Using vdW-DF-cx in Quantum ESPRESSO 7.5, we calculate the band gap of 16 crystals that contain titanium in sequence until one reaches 3.381 eV within 0.100 eV. The crystal structures were relaxed beforehand with PBEsol.

The table lists each candidate with its known mean atomic mass.

| candidate | structure | mean atomic mass (u) |
|---|---|---|
| ZrTi9Ge6 | Amm2 | 60 |
| HfTiO4 | Pc | 48 |
| Ti2SiGe | C2/m | 49 |
| MgTiSb2S6 | R3 | 51 |
| TiPtSi | half-Heusler | 90 |
| TiSiGe | Fdd2 | 50 |
| TiVSi2 | Immm | 39 |
| Hf2Ti2VN5 | I4/mmm | 57 |
| TiPtGe | half-Heusler | 105 |
| MgTiO3 | R-3c | 24 |
| Ba2TiSnO6 | P4/mmm | 54 |
| TiO2 | Fd-3m | 27 |
| TiSiO4 | F-43m | 23 |
| Zr2HfTiO8 | P-1 | 45 |
| SrCa2Ti3O9 | Amm2 | 30 |
| Ti2Pt2SiGe | P-4m2 | 98 |

Earlier results for crystals that contain titanium show that a higher mean atomic mass mostly goes with a smaller band gap, which guides the choice of candidates.

We start with Ba2TiSnO6, which gives 1.915 eV. This is too low, so a crystal with a lower mean atomic mass follows: TiO2, with 27 u. It gives 3.372 eV. This is the crystal sought, and the search ends after two runs.